The question here is which of 10 crystals that contain indium has a transverse speed of sound of 2.4 km/s, within 0.1 km/s. The transverse speed of sound is calculated one candidate at a time with PET-OMAD-S+D3(BJ) in UPET. From previous calculations, the mean nearest-neighbour distance is known for all of the candidates. These values are collected in the table.

| candidate | structure | mean nearest-neighbour distance (Å) |
|---|---|---|
| InAgW2O8 | P2 | 1.905 |
| AlGaInP3 | Cm | 2.366 |
| Al5Ga2In3As10 | Pm | 2.454 |
| Al2GaInSb4 | P1 | 2.643 |
| InN | zinc blende | 2.147 |
| Al3Ga2In5As10 | Pm | 2.482 |
| Sc2Ga3InN6 | P-3m1 | 2.153 |
| YScInN3 | Imm2 | 2.267 |
| AlIn4As5 | R3m | 2.553 |
| ScGa2In3N6 | C2/m | 2.172 |

Earlier results for crystals that contain indium show that those with a larger mean nearest-neighbour distance mostly have a lower value of the transverse speed of sound. This was used to guide the choice of candidates. For the first candidate, YScInN3, the calculated transverse speed of sound is 4.1 km/s. The value is too high. The next choice is therefore Al2GaInSb4, which has a larger mean nearest-neighbour distance of 2.643 Å, and its result is 2.2 km/s. The last two results give a straight line. The target lies at a mean nearest-neighbour distance of about 2.603 Å. Of the candidates left, AlIn4As5 is closest (2.553 Å). It gives 2.2 km/s. This is too low, so the next candidate has a smaller mean nearest-neighbour distance: Al3Ga2In5As10, with 2.482 Å. It gives 2.4 km/s. Since this lies within the tolerance, this crystal is the one being searched for.